The volume per atom of KHf2InO6 (P4/mmm) as a function of pressure

For KHf2InO6 (P4/mmm), we seek the pressure at which the volume per atom equals 13.03 Å³ within 0.03 Å³, using r2SCAN calculations in VASP 6.6.1. For reference, the available settings are 0, 2.5, 5 and 7.5 GPa, and no others.

At 0 GPa, the first calculation yields 13.38 Å³. It is known that pressure lowers the volume per atom. With the current value too high, the next setting to try is 5 GPa, which yields 13.01 Å³. The value is now close enough to 13.03 Å³, and the search ends after two runs. By interpolation, the value would equal 13.03 Å³ at about 4.73 GPa.